I wanted to find out which of 8 crystals of two elements had a maximum zone-centre phonon frequency without LO shift of 492 cm⁻¹, within 20 cm⁻¹. The candidates were calculated one at a time with PBE in VASP.

From earlier calculations, the volume per atom of every candidate was already known. These values are listed below.

| candidate | volume per atom (Å³) |
|---|---|
| GaBi (zinc blende) | 33.577 |
| NiPd (NiAs type) | 13.367 |
| TiO2 (Pa-3) | 9.798 |
| Si3P4 (P6_3) | 21.693 |
| BeO (zinc blende) | 7.015 |
| Si3C (P-4m2) | 14.873 |
| Al2Mo (I4/mmm) | 15.441 |
| ZnO (zinc blende) | 12.397 |

Earlier results for crystals of two elements showed that those with a larger volume per atom mostly had a lower maximum zone-centre phonon frequency without LO shift, and this was used to guide the choice of candidates. I started with Al2Mo, which gave 305 cm⁻¹. Since the result was below the target, I moved to a smaller volume per atom and took TiO2 (9.798 Å³). This gave 649 cm⁻¹. The last two results, joined by a straight line, pointed to a volume per atom of about 12.373 Å³. The next candidate was therefore ZnO, with 12.397 Å³, and it gave 359 cm⁻¹. In total, three runs were made. Judging from the results and the rule used for the search, the volume per atom of the wanted crystal was expected to lie between 9.798 Å³ and 12.397 Å³. None of the remaining candidates had a volume per atom in this range, so the search ended there. The closest value had been 359 cm⁻¹, obtained for ZnO.